The target is a mean nearest-neighbour distance of 2.1506 Å ± 0.0005 Å for Ba2NbFeO6 (P4/mmm). The shear strain between [100] and [001] is varied and each setting is evaluated with PBE in VASP. Calculations are available only at the following settings: 0, +1.2, +2.4 and +3.6 %.

An initial run at 0 % gives 2.1574 Å. An extreme setting was tried first. Its result was too high, which leaves only the settings on one side of it. Of these, +2.4 % is run next and gives 2.1509 Å. This meets the target of 2.1506 Å within tolerance, and the search stops.